# Mean nearest-neighbour distance of GaP (zinc blende) as a function of strain along [111] under uniaxial stress

At which strain along [111] under uniaxial stress does the mean nearest-neighbour distance of GaP (zinc blende) come to 2.365 Å, within 0.001 Å? Calculations with MACE-MPA-0 in MACE 0.3.16 are used to answer this. No runs can be made at settings other than -2, -1, 0, +1 and +2 %.

Starting at 0 %, the result is 2.385 Å. So far the result is too high. It is known that stretching a crystal usually moves its atoms apart. This points to −2 % as the next setting, and it gives 2.364 Å. This meets the target within the tolerance. The search ends after two runs.